I search for the share of Ba replaced by Ca that gives Ba6NaLiN2 (P-6m2) a mean nearest-neighbour distance of 2.861 Å, within 0.020 Å. The runs use PET-OMAD-S in UPET. Keep in mind that the setup allows 0, 16.7, 66.7, 83.3 and 100 % and nothing else.

The first run, at 100 %, gives 2.633 Å. A value below the target came from the very first run, which used an extreme setting. Only the settings on the opposite side are left, and 83.3 % is tried next, giving 2.660 Å. The step helps but falls short, so 66.7 % is next. It gives 2.704 Å. A straight line through the last two runs reaches the target at about 7 %. The nearest setting available is 0 %, and it gives 2.973 Å. From the last two runs, a linear estimate gives about 28 %. The nearest available setting is 16.7 %, and there I get 2.850 Å. This meets the target 2.861 Å within the tolerance, so no further runs are needed.